The aim is to identify, among 13 crystals of four elements, a crystal with an elastic constant C11 within 10 GPa of 41 GPa. The elastic constant C11 is obtained with MACE-MPA-0 in MACE for a single candidate at a time. Listed below is the mean nearest-neighbour distance of each candidate, as found in earlier calculations.

```
candidate   structure  mean nearest-neighbour distance (Å)
Ga5InAs4P2         R3                                 2.44
Hg4TeSe2S        P3m1                                 2.70
Al3NiIrRu        P3m1                                 2.55
ZnBe3Te2S2        R3m                                 2.31
ZrMoSiN           R3m                                 2.29
Mg3GaAu3Sb        R3m                                 2.75
MnFePd9Pt        P3m1                                 2.75
CaNiAuP2        I-4m2                                 2.52
BaEuTi2O6      P4/mmm                                 2.14
Zr2NbAl3N6       P3m1                                 2.13
NaSrIn3P4       P-43m                                 2.67
Ca2AlAgTe4      I-42m                                 2.80
ScAl2InN4         I-4                                 1.97
```

The choice follows a trend seen in earlier results for crystals of four elements, in which a larger mean nearest-neighbour distance mostly goes with a lower elastic constant C11. For MnFePd9Pt, the first candidate, the calculation yields 266 GPa. As the result exceeds the target, the next candidate should have a larger mean nearest-neighbour distance. Ca2AlAgTe4, with 2.80 Å, gives 44 GPa. This value agrees with the target of 41 GPa within the tolerance, so this crystal is the one sought.